The search seeks, among 11 crystals of three elements, one with a density of 4.430 g/cm³ to within 0.400 g/cm³, calculating each candidate in turn with PBEsol in VASP. For each candidate the mean atomic mass is known beforehand:

| candidate | structure | mean atomic mass (u) |
|---|---|---|
| Y3In4N7 | C2/m | 58.86 |
| VW2N3 | Immm | 76.77 |
| Zn4SeS3 | Cm | 54.58 |
| Al3AsP2 | I-4m2 | 36.30 |
| VPd4Ge | P-6m2 | 91.54 |
| TaNb3N4 | C2/c | 64.46 |
| ZrWTe8 | P422 | 129.59 |
| CoRuSi | half-Heusler | 62.70 |
| Ta6AlPt | Pm-3 | 163.47 |
| Al3AsP2 | P3m1 | 36.30 |
| Al3AsS3 | R3m | 36.01 |

In earlier results for crystals of three elements, those with a higher mean atomic mass mostly showed a higher density. Candidates are chosen with this in mind.

For Y3In4N7, the first candidate, the density comes out as 7.346 g/cm³.

To lower the result, Al3AsS3, with a lower mean atomic mass of 36.01 u, is calculated next: 3.147 g/cm³.

Too low, so the search turns to a higher mean atomic mass, choosing Zn4SeS3 (54.58 u), which gives 4.529 g/cm³.

This crystal is therefore the one sought, and the search ends.